### Tuning the volume per atom of TaCo3 (Cu3Au type) through the biaxial strain in the (110) plane

We want the volume per atom of TaCo3 (Cu3Au type) to equal 11.32 Å³, within 0.02 Å³. The setting we vary is the biaxial strain in the (110) plane. Each run is a PBEsol calculation in VASP. Keep in mind that only a few settings are available. They are -1.5, -0.75, 0, +0.75 and +1.5 %.

The first run is at +0.75 %. It gives 11.66 Å³. The current value is too high. Here the physics helps, since stretching a crystal usually gives it more volume. The next setting is therefore −0.75 %. It gives 11.43 Å³. From the last two runs, a linear estimate gives about −1.47 %. The nearest available setting is −1.5 %. It yields 11.31 Å³. That is what we wanted. The target of 11.32 Å³ is reached within the tolerance, and the search ends after three runs.